### CSO (R3m) and its minimum direct gap: a scan of pressure

The aim is to find the pressure at which the minimum direct gap of CSO (R3m) reaches 5.49 eV, to within 0.05 eV. This is determined from calculations with HSE06+D3 in VASP. Results can only be obtained for 0, 2, 4, 6 and 8 GPa.

The first run, at 0 GPa, gives 6.37 eV.
With the first result too high at an end of the range, only one side of the settings was left to try. Setting 4 GPa came next and yielded 5.73 eV.
A straight line through the last two runs reaches the target at about 5.5 GPa. The nearest available setting is 6 GPa, which gives 5.50 eV.
The result is within the tolerance, and no further runs are needed.